Our task is to find, among 9 crystals of three elements, a crystal with an effective electron mass of 0.097 mₑ, within 0.020 mₑ. Each candidate is calculated in turn with PBE+D3, using SIESTA 5.4.2. The following table summarises the minimum direct gap for all candidates, as obtained in earlier calculations.

| candidate | minimum direct gap (eV) |
|---|---|
| BaBrF (P4/nmm) | 5.21 |
| Mg4TeSe3 (P-43m) | 2.35 |
| ZnGeN2 (Pna2_1) | 1.78 |
| CsRbF2 (P4/mmm) | 5.26 |
| Zn4TeSe3 (P-43m) | 1.27 |
| ZnSnO3 (C2/m) | 0.55 |
| MgZnSe2 (R3m) | 1.80 |
| B2PN (Amm2) | 1.31 |
| CsCdF3 (cubic perovskite) | 4.18 |

Within crystals of three elements, earlier results show that a larger effective electron mass is mostly found together with a larger minimum direct gap, and we let this guide the choice.

1. We start with CsCdF3, whose effective electron mass comes out as 0.395 mₑ.
2. This is too high, so a crystal with a smaller minimum direct gap is chosen next: Zn4TeSe3, with a minimum direct gap of 1.27 eV. It gives 0.097 mₑ.

This crystal thus meets the target of 0.097 mₑ within the tolerance, and the search is complete after two runs.